We have 14 crystals that contain barium. We want one with a formation energy of -0.688 eV/atom, give or take 0.100 eV/atom. Each candidate is calculated in turn, using RPBE in SIESTA. Each candidate's volume per atom is known from earlier calculations. The table lists them.

| candidate | volume per atom (Å³) |
|---|---|
| Ba3ZrTi2O9 (Cmmm) | 14.083 |
| BaSrZr2O6 (Amm2) | 15.159 |
| Ba2NbAlO6 (Fm-3m) | 13.287 |
| Ba6NaLiN2 (P-6m2) | 41.525 |
| Ba2ZrTiO6 (Amm2) | 14.520 |
| BaPbCl2F2 (R-3m) | 28.480 |
| BaMoO3 (cubic perovskite) | 13.719 |
| BaTi2PbO6 (P4/mmm) | 13.107 |
| BaNi2As2 (C2/m) | 21.238 |
| BaCu2As2 (C2/m) | 22.127 |
| Ba2TiSnO6 (Fm-3m) | 14.305 |
| BaSrGa8 (C2/m) | 23.765 |
| BaIrO3 (cubic perovskite) | 13.828 |
| Ba4AlSn3 (Pmm2) | 41.226 |

We can use a trend seen in crystals that contain barium. Those with a larger volume per atom mostly have a higher formation energy.

The first candidate is BaPbCl2F2. Its formation energy comes out at -2.412 eV/atom. Since the value is too low, a crystal with a larger volume per atom is chosen next. This is Ba6NaLiN2, with 41.525 Å³, and it gives -0.362 eV/atom. A linear estimate from the last two results points to a volume per atom near 39.451 Å³. The closest remaining candidate is Ba4AlSn3, with 41.226 Å³. Its result is -0.652 eV/atom. So this is the crystal that matches the target of -0.688 eV/atom. The search ends.